# A search among films that contain sulfur for a crystal with a given electron affinity

Which of 15 films that contain sulfur has an electron affinity of 4.60 eV, within 0.10 eV? We answer this by calculating one candidate at a time with PBEsol in VASP 6.6.1. Earlier calculations already give the band gap for every candidate. These values are collected in the following table.

| candidate | crystal structure | film | band gap (eV) |
|---|---|---|---|
| In2S3(0001) | R-3c | 5.9 Å | 1.34 |
| NaLiS2(010) | C2/m | 4.6 Å | 1.84 |
| Ga2SeS(110) | Pmn2_1 | 10.4 Å | 1.39 |
| MgCd4Se4S(100) | Imm2 | 8.5 Å | 1.54 |
| ZnSiCS(11-20) | R3m | 6.6 Å | 1.12 |
| GaCu2BS4(100) | I-4 | 7.6 Å | 1.24 |
| CrCdTeS(11-20) | P3m1 | 7.6 Å | 0.21 |
| Hg5Se2S3(11-20) | R3m | 6.4 Å | 1.07 |
| NaHS(100) | – | 11 Å, Na at the surface | 3.00 |
| CdBiS2Br(010) | C2/m | 4.0 Å | 2.32 |
| ZnPbS2(010) | Cm | 3.7 Å | 2.52 |
| Mg3TeSeS(100) | Imm2 | 10.7 Å | 2.05 |
| ZnS(11-20) | wurtzite | 3.8 Å | 3.16 |
| RbLiS(100) | P4/nmm | 8.7 Å | 2.20 |
| Be3HgSe2S2(11-20) | R3m | 7.3 Å | 1.74 |

Previous results for films that contain sulfur suggest a rule we can use here: a larger band gap mostly comes with a smaller electron affinity. We pick candidates accordingly. We start with NaLiS2(010) and obtain an electron affinity of 3.36 eV. We are below the target and go to a smaller band gap: the calculation for Hg5Se2S3(11-20), with a band gap of 1.07 eV, yields 4.56 eV. Hence this crystal is the one we set out to find, and the search ends.